The question was which of these 10 crystals that contain aluminium has an estimated Vickers hardness of 5.62 GPa, give or take 0.06 GPa. I ran the candidates one by one with PET-MAD-S 1.6 in UPET 0.3.1. The table lists the formation energy of every candidate. These values come from earlier calculations.

| candidate | formation energy (eV/atom) |
|---|---|
| Al3In2As2P3 (R3m) | -0.541 |
| AlGaSbP (Cm) | -0.366 |
| AlInP2 (R3m) | -0.526 |
| AlGa2InSb4 (Ima2) | -0.228 |
| Al5GaSb6 (P31m) | -0.247 |
| AlGa2As3 (I-4m2) | -0.499 |
| Al3In3Sb2AsP3 (P1) | -0.395 |
| Al5InAs6 (Pm) | -0.567 |
| Al2GaSbAs2 (I-4m2) | -0.411 |
| Al2Ga2InAs5 (Cm) | -0.491 |

I chose by formation energy. In earlier results for crystals that contain aluminium, crystals with a higher formation energy mostly have a lower estimated Vickers hardness. I started with Al5GaSb6, which gave 4.20 GPa. Too low. Next was AlGa2As3, with a lower formation energy of -0.499 eV/atom. The result was 6.05 GPa. A straight line through the two latest results hits the target at a formation energy of about -0.440 eV/atom. The best match left is Al2GaSbAs2, at -0.411 eV/atom, and it gave 5.27 GPa. The value was too low, so the next candidate needed a lower formation energy. Al2Ga2InAs5 has -0.491 eV/atom. Its result was 5.60 GPa. That matches 5.62 GPa within the tolerance. This is the one. It took four runs.